Finding the biaxial strain in the (010) plane that gives SrGa2Se4 (Cccm) the wanted density

The task is to find out at which biaxial strain in the (010) plane the density of SrGa2Se4 (Cccm) equals 4.704 g/cm³, within 0.010 g/cm³, using calculations with MACE-MPA-0 in MACE. Only the settings -1.2, 0, +1.2 and +2.4 % can be used for the runs, so we have to pick from this list.

We start at 0 % and get 4.623 g/cm³. The current result is too low. We can use what we know, namely that stretching a crystal usually lowers its density, to pick -1.2 % as the next setting. It gives 4.700 g/cm³. This result is within the tolerance, and we are done after two runs.